We want the strain along [100] under uniaxial stress at which HfWO4 (P2_1) has a volume per atom of 11.21 Å³, to within 0.01 Å³. The runs below use PBE in VASP 6.6.1. Keep in mind that the calculations are available at 0, +1.2, +2.4 and +3.6 % and at no other settings.

Starting at 0 %, we obtain 11.11 Å³. The current value is too low, and stretching a crystal usually gives it more volume. This points to +2.4 % as the next setting. The run gives 11.22 Å³. This is acceptably close to the target of 11.21 Å³, so the search is complete. Exactly 11.21 Å³ corresponds, by interpolation between the runs, to about +2.18 %.